Looking for a volume per atom of 33.93 Å³ within 0.80 Å³ among 12 crystals that contain gallium, calculating one candidate at a time with vdW-DF-C09 in SIESTA. We already have the mean atomic mass for all candidates, listed here:

| candidate | structure | mean atomic mass (u) |
|---|---|---|
| ScGaCu2O4 | P2/m | 38.2 |
| GaP | zinc blende | 50.3 |
| GaBP2 | R3m | 35.6 |
| AlGaSe5 | I-4 | 70.2 |
| GaS | P6_3mc | 50.9 |
| ScGaCu2O4 | P-3m1 | 38.2 |
| GaIn3As2N2 | R3m | 74.0 |
| AlGaIn2Sb3As | Cm | 95.8 |
| GaIn4Sb5 | I-4 | 113.8 |
| Al3Ga3P2N4 | Cm | 34.0 |
| AlGa2P3 | Imm2 | 43.2 |
| Ga2In4Sb5As | P3m1 | 106.9 |

For crystals that contain gallium, past results show mean atomic mass and volume per atom mostly rising together: a higher mean atomic mass, a larger volume per atom. That steers the search.

1. AlGa2P3 goes first and gives 20.76 Å³.
2. Below target. Next is Ga2In4Sb5As, with a higher mean atomic mass (106.9 u). Result: 32.22 Å³.
3. Too low, so we chose GaIn4Sb5, with a higher mean atomic mass of 113.8 u. It gives 34.04 Å³.

So this crystal is the one the search was after. Done after three runs.